Finding the strain along [1-100] under uniaxial stress at which WMoSe2S2 (P-6m2) reaches a given density

Using PBE+D3(BJ) in VASP, we search for the strain along [1-100] under uniaxial stress at which the density of WMoSe2S2 (P-6m2) lies within 0.007 g/cm³ of 7.482 g/cm³. We are restricted to the settings -0.75, 0, +0.75 and +1.5 %, and no other runs can be performed.

We begin at 0 % and obtain 7.495 g/cm³. So far the value is too high. Since stretching a crystal usually lowers its density, the next setting should lie on the side that corrects this, and we therefore try +0.75 %, which gives 7.458 g/cm³. The search therefore ends without a setting that satisfies the tolerance. Between the neighbouring settings 0 % and +0.75 % the result passes through the target of 7.482 g/cm³, but neither run lands close enough to it. The best we can offer is 0 %, with 7.495 g/cm³. Interpolating linearly between the two results, we would expect to reach the target at about +0.26 %.